### Using strain along [11-20] under uniaxial stress to steer SnSeS (P3m1) toward a chosen volume per atom

The aim is to find the strain along [11-20] under uniaxial stress at which SnSeS (P3m1) has a volume per atom of 24.14 Å³, to within 0.01 Å³. The runs use PBE+D3(BJ) in VASP. We can only run the calculations at 0, +1.2, +2.4 and +3.6 %.

First setting: 0 %. Result: 24.04 Å³.

Our value is too low, and stretching a crystal usually gives it more volume. The search therefore moves to +2.4 %, where we get 24.24 Å³.

From the last two runs, a linear estimate points to +1.2 %. Rounding to the nearest available setting, we run at +1.2 % and obtain 24.14 Å³.

This is within the tolerance, so the search ends here.